A crystal with the wanted formation energy among crystals of space group C2

Here is how I searched 11 crystals of space group C2 for a formation energy of -1.7287 eV/atom, within 0.1000 eV/atom. The runs used PBEsol in Quantum ESPRESSO 7.5, one candidate at a time.

These are the volumes per atom from earlier calculations, one per candidate.

```
candidate    volume per atom (Å³)
In5Sb2As3                   30.60
Li6HS2Br                    17.07
La4SeSO12                   13.81
LaScHf2O7                   15.52
Zr2HfTiS6O2                 21.32
Nb2WCN2                     10.55
AlGa2SbAs2                  24.62
La2TaNbO8                   13.50
TaNbAl6                     15.59
Al3As2PO12                  13.65
Ti2SnO6                     18.44
```

Earlier results for crystals of space group C2 show that those with a larger volume per atom mostly have a higher formation energy. I used that to pick the next candidate.

AlGa2SbAs2 came first, with a result of -0.2605 eV/atom. That is too high, so I picked a crystal with a smaller volume per atom: Ti2SnO6, at 18.44 Å³. It gave -2.4624 eV/atom. A straight line through the two latest results hits the target at a volume per atom of about 20.50 Å³. The best match left is Zr2HfTiS6O2, at 21.32 Å³, and it gave -1.7125 eV/atom. This one fits, so I stopped here.